Our task concerns Al2AsP (R3m). We look for the biaxial strain in the (0001) plane at which its strain normal to the plane is 0.66 %, within 0.10 %. The calculations use PET-OMat-S+D3(BJ) and run in UPET 0.3.1. Keep in mind that only a few settings are available. They are -2.4, -1.2, +1.2 and +2.4 %.

At +1.2 %, the first calculation yields -0.67 %. The current value is too low. Here the physics helps, since a crystal that is stretched in a plane usually gets thinner across it. The next setting is therefore -1.2 %. It gives 0.67 %. The result is close enough to the target of 0.66 %. We can stop the search now. The runs also allow an interpolation. It puts the setting for exactly 0.66 % at about -1.18 %.